Calculations at the GFN1-xTB level with tblite were used to find the strain along [010] under uniaxial stress for which the uniaxial stress of Ga4SbAs2P (Amm2) equals 1.068 GPa to within 0.100 GPa. Runs can be performed only at the settings -2, -1, +1 and +2 %, and no intermediate values are accessible.

A first run at −2 % gave −1.703 GPa. The value obtained so far was too low. Since more stretching needs more tensile stress, the search moved to −1 %, which gave −0.824 GPa. From a straight line through the two most recent points, the target is expected at about +1.2 %. The run at +1 %, the nearest available setting, yielded 0.774 GPa. As the target had not yet been reached, the setting was moved further to +2 %, where 1.498 GPa was obtained. No setting was found that meets the tolerance. The results for +1 % and +2 %, two neighbouring settings, lie on either side of 1.068 GPa. With 0.774 GPa, +1 % comes closest. Interpolating linearly between the two results gives an estimate of about +1.4 %.